The question is this. At what biaxial strain in the (0001) plane does the c-axis product of resistivity and mean free path of PdTe2 (CdI2 type) reach 13.99 ×10⁻¹⁶ Ω m², within 0.20 ×10⁻¹⁶ Ω m²? We answer it with PBEsol calculations in Quantum ESPRESSO 7.5. Runs are only possible at -2.4, -1.2, 0, +1.2 and +2.4 %.

Run one, at 0 %, returns 12.96 ×10⁻¹⁶ Ω m².

That is too low. One run cannot show which way to go, so we try a second setting, at +2.4 %. It gives 14.51 ×10⁻¹⁶ Ω m².

Fit a straight line to the last two points. It meets the target at about +1.6 %. So the next run is at +1.2 %, the nearest setting, and gives 13.53 ×10⁻¹⁶ Ω m².

The search ends without a match. Results for the neighbouring settings +1.2 % and +2.4 % bracket 13.99 ×10⁻¹⁶ Ω m², but neither is close enough. We keep +1.2 %, which gives 13.53 ×10⁻¹⁶ Ω m². A straight line between them meets the target near +1.8 %.

For reference, the runs are set out below in the order in which they were done.

| strain (%) | c-axis product of resistivity and mean free path (×10⁻¹⁶ Ω m²) |
|---|---|
| 0 | 12.96 |
| 2.4 | 14.51 |
| 1.2 | 13.53 |